For Al2Ga3InN6 (Cm), the aim is a mean nearest-neighbour distance of 1.9288 Å, within 0.0004 Å. The question is what strain along [010] under uniaxial stress gets there, and r2SCAN calculations in the unnamed plane-wave code answer it. Runs are possible at -1, 0, +1 and +2 %, and at no other settings.

The first run, at 0 %, gives 1.9321 Å. The result so far is too high, and physics points the way: stretching a crystal usually moves its atoms apart. Moving accordingly to -1 % gives 1.9289 Å. Close enough: the search is complete.